**Finding the biaxial strain in the (11-20) plane at which Mg2Zn3CdO6 (P3m1) reaches a given volume per atom**

In this exercise, the biaxial strain in the (11-20) plane is varied until the volume per atom of Mg2Zn3CdO6 (P3m1) equals 9.854 Å³ within 0.020 Å³. The values are calculated with PBEsol+D3 using SIESTA. The search is restricted to the settings at which runs can be performed, namely -1, 0, +1 and +2 %.

A first calculation at 0 % gives a value of 9.968 Å³. As the value found so far is too high and stretching a crystal usually gives it more volume, the search continues with −1 %. The result at this setting is 9.844 Å³. The result therefore meets the target within the tolerance. In total, two runs were needed.